The volume per atom of TiCo3Ru3Mo (P4mm) as a function of pressure

The goal is a volume per atom of 12.476 Å³ for TiCo3Ru3Mo (P4mm), with a tolerance of 0.020 Å³. We vary the pressure and calculate each case with PET-MAD-S 1.6 in UPET. Not every setting can be computed. The runs are limited to 0, 2, 4 and 6 GPa.

The first run, at 2 GPa, gives 12.568 Å³. Here the result is too high. Since pressure lowers the volume per atom, we can tell where to look rather than guess. The next run uses 6 GPa, and it yields 12.370 Å³. A straight line through the last two runs reaches the target at about 3.9 GPa. The nearest available setting is 4 GPa, which gives 12.467 Å³. At 4 GPa we obtain 12.467 Å³, and the target is met. In total the search took three runs.